## Finding the pressure at which AlP (zinc blende) reaches a target volume per atom

We seek the pressure at which the volume per atom of AlP (zinc blende) reaches 19.2 Å³ within 0.1 Å³, using calculations with PET-OMAD-S in UPET 0.3.1. Runs exist for 0, 1.5, 3 and 6 GPa and for no other setting.

At 0 GPa, the first run yields 20.5 Å³.

As pressure lowers the volume per atom and the result so far is too high, the search moves to 1.5 GPa, giving 20.1 Å³.

A straight line through the last two runs reaches the target at about 4.9 GPa. The nearest available setting, 6 GPa, gives 19.2 Å³.

This is within tolerance of the target, and the search ends.